We want to find the biaxial strain in the (0001) plane at which NbN (NiAs type) has a basal-plane Drude plasma energy of 2.92 eV, give or take 0.01 eV. To get there, we run r2SCAN in the unnamed code. Keep in mind that the choices are -1, 0, +1 and +2 %. We can't do a run at any other setting.

The first run, at -1 %, gives 2.82 eV.

Here the first run already used the outermost setting and landed too low. With only one side left to try, we take 0 %, and the result is 2.92 eV.

That's within the tolerance of the target, so we can stop here.